## Looking among crystals that contain aluminium for one with the wanted effective hole mass

Which of these 14 crystals that contain aluminium has an effective hole mass of 0.21 mₑ, within 0.04 mₑ? To find out, I calculate the effective hole mass for one candidate at a time with PBE in FLEUR. I should mention that the geometries were relaxed with PBEsol before these calculations were done. Here is the band gap of each candidate, as known from earlier calculations:

```
candidate             band gap (eV)
Y2Al5InN8 (R-3m)               0.85
LuYAl2O6 (P4/mmm)              2.99
YSc2Al2N5 (Immm)               0.55
YAlO3 (P6_3/mmc)               3.73
AlGaInP3 (Imm2)                1.52
AlInCu2O4 (P2/m)               1.09
Al2InAsP2 (I-4m2)              1.54
AlGaS3 (R3c)                   1.67
LaLuAl2O6 (R32)                4.94
Al2GaInSb2As2 (Fmm2)           0.30
Sc2AlN3 (P2_1/m)               0.42
ScAl2GaN4 (P-42m)              3.01
Al3GaSb2As2 (Cmm2)             0.46
Al3AsP2 (I-4m2)                1.49
```

What helps here is that, for crystals that contain aluminium, earlier results show a larger band gap mostly going with a larger effective hole mass. I picked candidates on that basis.

I started with LaLuAl2O6, which gave 0.94 mₑ.

Since the result is above the target, I moved to a smaller band gap and took YAlO3 (3.73 eV), which gave 1.19 mₑ.

With YAlO3, the result went the wrong way, which shows that the band gap doesn't decide everything. I continued the search. Since the result is above the target, I moved to a smaller band gap and took Al2InAsP2 (1.54 eV), which gave 0.25 mₑ.

That matches the target of 0.21 mₑ within the tolerance, so this is the crystal I was looking for. It took three runs to find it.